**Screening crystals of three elements by density**

To find which of 9 crystals of three elements reaches a density of 6.36 g/cm³ (within 0.20 g/cm³), I ran MACE-MPA-0 in MACE on one candidate after another. The table below gives the known mean atomic mass of each candidate.

| candidate | structure | mean atomic mass (u) |
|---|---|---|
| Eu2MgO3 | Immm | 62.7 |
| Co5Ir3Si8 | Cm | 68.5 |
| AlCoGe | P4_2/mmc | 52.8 |
| LiPrTl2 | R-3m | 139.2 |
| Al4CuAg | I422 | 46.6 |
| MgZrN2 | P3m1 | 35.9 |
| Si2GeC5 | Cm | 23.6 |
| CaMg3F8 | Pm-3m | 22.1 |
| GaPO4 | I-4 | 27.4 |

Earlier results for crystals of three elements suggest that the density is mostly higher when the mean atomic mass is higher. That guided my choice.

1. The first candidate is Al4CuAg, and its density comes out as 4.70 g/cm³.
2. The value is too low, so Co5Ir3Si8 is tried next for its higher mean atomic mass of 68.5 u. It gives 8.87 g/cm³.
3. A straight line through the last two results puts the target at a mean atomic mass of about 55.3 u. Of the candidates left, AlCoGe comes nearest with 52.8 u, and it gives 5.93 g/cm³.
4. Fitting a straight line to the last two results, the target should be at a mean atomic mass of roughly 55.1 u. The closest remaining candidate is Eu2MgO3 (62.7 u), which gives 7.30 g/cm³.

I'm wrapping this up after four runs without finding a suitable crystal. The results and the search rule both put the mean atomic mass I need between 52.8 u and 62.7 u, with 6.36 g/cm³ as the goal. Of the remaining candidates, none lies in that interval. The best I have is AlCoGe, which came out at 5.93 g/cm³.